We looked for a crystal with a density of 2.2 g/cm³, within 0.2 g/cm³, among 8 crystals of the CdI2 type. Each candidate was calculated in turn with vdW-DF-cx in SIESTA.

The values of the mean atomic mass, known in advance for each candidate, are collected below.

<table>
<tr><th>candidate</th><th>mean atomic mass (u)</th></tr>
<tr><td>FeMo2</td><td>83</td></tr>
<tr><td>V2C</td><td>38</td></tr>
<tr><td>HfSe2</td><td>112</td></tr>
<tr><td>MgCl2</td><td>32</td></tr>
<tr><td>SnCl2</td><td>63</td></tr>
<tr><td>TiSe2</td><td>69</td></tr>
<tr><td>ZrSe2</td><td>83</td></tr>
<tr><td>NiI2</td><td>104</td></tr>
</table>

The selection was guided by earlier results for crystals of the CdI2 type, in which the density was mostly higher where the mean atomic mass was higher. For TiSe2, the first candidate, the density was 5.3 g/cm³. The value lay above the target. The next candidate therefore had a lower mean atomic mass: MgCl2, with 32 u, which gave 2.3 g/cm³. With this, the crystal in question had been found, and the search concluded.